A search was made for the thickness of a film with (11-20) faces that brought the work function of HfNbCN (R3m) to 3.394 eV, within 0.010 eV, using calculations with PBEsol in SIESTA. These calculations were performed on structures relaxed in advance with PBE. Runs were possible only at the following settings: 4.8, 6.4, 8 and 9.6 Å.

The initial setting was 4.8 Å, for which 3.448 eV was obtained.

Because the opening run sat at an extreme of the range and its result exceeded the target, the search continued from the one side left open. Setting 6.4 Å was tried next and yielded 3.392 eV.

As this was within the tolerance, the search stopped at that point.